Using LDA in GPAW 26.7.0, we calculate the electron affinity of 10 films that contain aluminium one at a time until one comes to 3.963 eV, within 0.100 eV. All structures used here had first been relaxed with PBEsol. From earlier calculations, the band gap of each candidate is already known, and the table below lists these values.

| candidate | crystal structure | film | band gap (eV) |
|---|---|---|---|
| Al3B5As2N10(11-20) | – | 7 Å, As at the surface | 1.927 |
| Al2SbAs(11-20) | P3m1 | 8.4 Å | 1.268 |
| AlGa2P3(100) | Imm2 | 5.8 Å | 0.359 |
| Al3InAs4(010) | Cm | 6.1 Å | 0.334 |
| AlGaInSb3(11-20) | P3m1 | 8.9 Å | 0.688 |
| Al3SbAsP(010) | Cm | 4.1 Å | 1.751 |
| Al5GaO9(0001) | – | 13 Å, Ga at the surface | 4.018 |
| AlGaAsN(11-20) | R3m | 3.5 Å | 2.175 |
| Al3B5Sb2N10(11-20) | – | 7 Å, Sb at the surface | 1.889 |
| Al2B3SbN6(11-20) | – | 9 Å, Sb at the surface | 3.001 |

Among films that contain aluminium, a larger band gap has mostly gone together with a smaller electron affinity in earlier results. This helps us decide which candidate to try.

1. Starting with Al3InAs4(010), we get 5.027 eV.
2. The result is above the target, so we pick a crystal with a larger band gap. Al3SbAsP(010), at 1.751 eV, gives 3.988 eV.

This crystal meets the target of 3.963 eV within the tolerance, which ends the search after two runs.